**Strain along [0001] under uniaxial stress required for a given mean nearest-neighbour distance of ZrHfTiN3 (P3m1)**

The aim is to find the strain along [0001] under uniaxial stress at which the mean nearest-neighbour distance of ZrHfTiN3 (P3m1) reaches 2.1911 Å, within 0.0005 Å. This is determined with PBEsol calculations in Quantum ESPRESSO 7.5. Runs are available at -2, -1, 0, +1 and +2 % and at no intermediate or further settings.

A first run at +2 % results in 2.1960 Å. It is known that stretching a crystal usually moves its atoms apart. With the current value too high, this points to +1 % as the next setting. The run gave 2.1935 Å. A linear estimate from the last two results gives about 0.0 %. The closest setting that can be used is 0 %, and it gives 2.1911 Å. The result is within the tolerance, which ends the search. In total, three runs were needed.